### Determination of the thickness of a film with (110) faces required for a target minimum direct gap in SiS2 (I-42d)

Calculations at the PBEsol level with GPAW 26.7.0 were used to find the thickness of a film with (110) faces for which the minimum direct gap of SiS2 (I-42d) equals 2.389 eV to within 0.006 eV. No runs are possible at settings other than 7.6, 9.5, 11.4 and 13.3 Å.

A first run at 11.4 Å gave 2.403 eV. A second run at 13.3 Å was made to determine the direction, since the first value was too high. It yielded 2.426 eV. The direction of the last step was incorrect, and the next run was therefore performed at 9.5 Å. A value of 2.386 eV was found. With this value, the target is reproduced within the tolerance, and the search was terminated.